The search looks among 13 crystals of space group Cmm2 for one with a mean nearest-neighbour distance of 2.74 Å, within 0.03 Å. Candidates are calculated one by one with PET-OMat-S in UPET. The mean atomic mass is already known for each candidate:

```
candidate,mean atomic mass (u)
Li3TaTe2Se2,76.9
Cu2AuAsSe2S2,77.6
TaNb2VO8,45.5
Si5Sn2Pb,73.1
ZrFe3Mo3Sn6,96.8
Na3LiBr2Cl2,38.3
Zn6Cd2Te2SeS5,69.5
HfSiGe2O8,40.0
Mg3HgSe2S2,61.9
Y3ZnTlAs2P2,83.1
KEuCu5Pd5,86.7
LaGa4In2,92.5
HfTiTa2O8,59.7
```

The choice among crystals of space group Cmm2 is guided by earlier results. Within crystals of space group Cmm2, a higher mean atomic mass mostly comes with a larger mean nearest-neighbour distance. TaNb2VO8 comes first and gives a mean nearest-neighbour distance of 2.02 Å. The target lies above this value, so LaGa4In2, at a higher mean atomic mass of 92.5 u, is calculated next: 2.73 Å. This crystal satisfies the target, and no further candidates are needed.